## Finding the biaxial strain in its plane that gives GeBiSbTe4 (single layer) its target band gap

For GeBiSbTe4 (single layer), we are looking for the biaxial strain in its plane that gives a band gap of 0.362 eV within 0.010 eV. Each run is a PBE calculation in FLEUR MaX-R8.1. All geometries come from an earlier relaxation with PBEsol. For now, the set of settings we can run is limited to 0, +1, +2 and +3 %.

Starting from 0 %, we get 0.446 eV. A value that is too high from the very end of the range narrows things down to one side. Our next run therefore used +1 %, and it returned 0.365 eV. We are now within the tolerance of the target, so no further runs are needed. In total the search took two runs.